Calculations with LAK in VASP are used to determine the biaxial strain in the (001) plane at which VTl3Se4 (I-43m) has a minimum direct gap of 1.658 eV, to within 0.010 eV. Before these calculations, the crystal structures had been relaxed with PBEsol. No settings other than -4.5, -3, -1.5 and 0 % were considered in the runs.

Starting at 0 %, the result is 1.842 eV. With the extreme setting already giving too high a value, the search can only proceed in one direction. The next run therefore uses −1.5 %, and the value it gives is 1.759 eV. Fitting a straight line to the last two results gives an estimate of about −3.3 %. The nearest available choice is −3 %, where the calculation returns 1.664 eV. The value falls within the tolerance, and the search stops here, having used three runs.